## The mean nearest-neighbour distance of Al3Rh (P4/mmm) as a function of the thickness of a film with (110) faces

We want to find the thickness of a film with (110) faces at which the mean nearest-neighbour distance of Al3Rh (P4/mmm) reaches 2.5958 Å, within 0.0020 Å. To answer this, we run PBE calculations in VASP 6.6.1. Keep in mind that runs are possible at 4, 6.1, 8.1 and 10.1 Å and at no other settings.

Our starting point is 8.1 Å. There the result is 2.6240 Å. That lies above the target. To see which direction helps, we add a run at 10.1 Å, and obtain 2.6286 Å. The direction was wrong, so we go to the other side, to 6.1 Å. There the value is 2.6156 Å. That step helped, though not enough, so we continue to 4 Å. The result there is 2.5971 Å. The result is within the tolerance of the target value, so no further runs are needed. In total the search took four runs.

To close, the runs are set out below in the sequence in which they were done.

| thickness (Å) | mean nearest-neighbour distance (Å) |
|---|---|
| 8.1 | 2.6240 |
| 10.1 | 2.6286 |
| 6.1 | 2.6156 |
| 4 | 2.5971 |